The question for this entry: at which biaxial strain in the (0001) plane does the strain normal to the plane of Cd4TeSeS2 (R3m) reach -0.9 %, within 0.2 %? We answer it with PBEsol calculations in VASP. Only -2, -1, +1 and +2 % are available as settings for a run.

A first calculation at -2 % yields 1.8 %. Our last value was too high, and since a crystal that is stretched in a plane usually gets thinner across it, we know where to look next. The run at +1 % gives -0.9 %. This is close enough to the target of -0.9 %, and the search stops after two runs.